We have 14 films that contain phosphorus and want one whose work function is 4.94 eV, plus or minus 0.06 eV. One candidate at a time, we calculate it with PBE in Quantum ESPRESSO. Each candidate's mean nearest-neighbour distance is already known from earlier calculations, and the table shows them.

| candidate | crystal structure | film | mean nearest-neighbour distance (Å) |
|---|---|---|---|
| B3PN2(010) | Cm | 8.0 Å | 1.48 |
| MnP(001) | Pnma | 8.8 Å | 2.27 |
| HfP(001) | rock salt | 10.5 Å | 2.52 |
| W3SbP2(100) | – | 9 Å, Sb at the surface | 2.53 |
| Nb3Mn3As4P2(10-10) | – | 9 Å, P at the surface | 2.48 |
| MoP(11-20) | WC type | 6.5 Å | 2.41 |
| Zr2CoP(010) | P2_1/m | 7.3 Å | 2.42 |
| YInPb2P2S2(110) | – | 12 Å, In at the surface | 2.82 |
| GaP(0001) | – | 13 Å, Ga at the surface | 2.34 |
| Mn3AsP2(001) | – | 9 Å, As at the surface | 2.30 |
| LaY3P4(100) | I4/mmm | 5.8 Å | 2.78 |
| VCoP2(11-20) | P6_3/mmc | 6.6 Å | 2.21 |
| Mo5P2C3(11-20) | – | 7 Å, P at the surface | 2.22 |
| AlGa2B2P5(11-20) | R3m | 5.4 Å | 2.14 |

We can lean on what is known for films that contain phosphorus. There, those with a larger mean nearest-neighbour distance have mostly shown a smaller work function, and this guides the choice.

Let's begin with VCoP2(11-20). Its work function is 5.19 eV.

The result is above the target, so we pick a crystal with a larger mean nearest-neighbour distance, namely GaP(0001) at 2.34 Å, and get 4.39 eV.

If we draw a straight line through the last two points, the target sits at a mean nearest-neighbour distance near 2.25 Å. The closest remaining candidate is MnP(001), at 2.27 Å, which gives 4.94 eV.

This is close enough to the target of 4.94 eV, so the search can stop with this crystal.